We look for the strain along [001] under uniaxial stress that brings the volume per atom of Al2CuAg (Cm) to 16.353 Å³, with a tolerance of 0.005 Å³. The calculations use vdW-DF as implemented in SIESTA. The choice is restricted to the settings -0.8, 0, +0.8 and +1.6 %, since runs are possible at these values only.

The search begins at +1.6 %, with a result of 16.389 Å³. It is well established that stretching a crystal usually gives it more volume. With the current value too high, the sensible next choice is +0.8 %, and it yields 16.352 Å³.

This run meets the target. At +0.8 % we obtain 16.352 Å³, and the search ends after two runs. By interpolation between the runs, 16.353 Å³ itself corresponds to about +0.822 %.